Which of the films with (11-20) faces has the wanted ionisation energy

This search runs through 10 films with (11-20) faces, one calculation at a time, until one has an ionisation energy of 4.913 eV, within 0.050 eV. All calculations use PBEsol in VASP.

The starting point is the band gap of each candidate, which earlier calculations have already supplied:

| candidate | crystal structure | film | band gap (eV) |
|---|---|---|---|
| Gd2SeO2(11-20) | P-3m1 | 3.9 Å | 2.000 |
| Sn2TeSe(11-20) | R-3m | 8.7 Å | 0.511 |
| MgZnCd2O4(11-20) | P3m1 | 5.1 Å | 1.159 |
| CdPbTe2(11-20) | R-3m | 4.4 Å | 0.997 |
| MgSiN2(11-20) | P3m1 | 9.3 Å | 1.714 |
| In5As2P3(11-20) | R3m | 8.4 Å | 1.095 |
| MgZn2CdS4(11-20) | R3m | 9.8 Å | 2.265 |
| Al4InAs3P2(11-20) | R3m | 8.0 Å | 1.128 |
| In5As3N2(11-20) | R3m | 5.9 Å | 0.327 |
| AlGaO3(11-20) | R3m | 7.7 Å | 2.136 |

In earlier results for films with (11-20) faces, the band gap and the ionisation energy have mostly risen together, so that a larger band gap meant a higher ionisation energy. The search follows this trend. For Al4InAs3P2(11-20), tried first, the ionisation energy is 5.411 eV. The result is above the target. Turning to a crystal with a smaller band gap, we pick Sn2TeSe(11-20) (0.511 eV) and get 4.537 eV. Following a straight line through the latest pair of results gives a band gap of about 0.776 eV. At 0.997 eV, CdPbTe2(11-20) is the closest candidate left, and it gives 4.928 eV. This is close enough to the target of 4.913 eV, so this crystal is the one the search was looking for, found after three runs.